Which share of Pt replaced by Pd brings the volume per atom of YbPt5 (P6/mmm) to 17.711 Å³, within 0.020 Å³? Calculations with r2SCAN in VASP can answer this. It should be said that the calculations are restricted to 0, 20, 60, 80 and 100 %.

At 0 %, the calculation gives 17.921 Å³. An extreme setting was used first, and the value it produced is too high. The remaining options are all on one side, so the next run is at 20 %, with the result 17.855 Å³. Drawing a straight line through the two most recent points puts the target near 64 %, so the next run is at 60 %, the closest setting available, and it yields 17.712 Å³. The result is within the tolerance, which ends the search after three runs.